Goal: find the biaxial strain in the (010) plane at which MgSbF5 (P2_1/c) has a density of 4.00 g/cm³ (±0.01 g/cm³). All runs used PBE in VASP. Runs are only available at -0.8, 0, +0.8 and +1.6 %.

First run at +1.6 %, result 3.88 g/cm³.

Since stretching a crystal usually lowers its density and the value so far is too low, +0.8 % is the next setting to try. It gives 3.92 g/cm³.

The last two runs, joined by a straight line, put the target near -0.80 %. The closest available, -0.8 %, gives 4.00 g/cm³.

That meets the target of 4.00 g/cm³ within the tolerance, so no further runs are needed.

Every run above is in the table below, in the order it was made.

```
strain (%),density (g/cm³)
1.6,3.88
0.8,3.92
-0.8,4.00
```